## Band gap of BaMnSbF (P4/nmm) as a function of pressure

At what pressure is the band gap of BaMnSbF (P4/nmm) equal to 0.627 eV, within 0.005 eV? PBEsol calculations in CP2K give the answer. Before these calculations, each structure was relaxed with r2SCAN. The available settings are 0, 2, 4 and 8 GPa, and no others can be run.

At 0 GPa the result is 0.660 eV. Starting at the extreme setting left a value that is too high. Every remaining setting lies on one side. The next run uses 4 GPa and gives 0.603 eV. By a straight line through the last two points, the target lies at about 2.3 GPa. 2 GPa is the nearest setting and gives 0.629 eV. That result is close enough to 0.627 eV. The search stops after three runs.

All runs described above are collected here in the order of execution.

```
pressure (GPa)  band gap (eV)
0                       0.660
4                       0.603
2                       0.629
```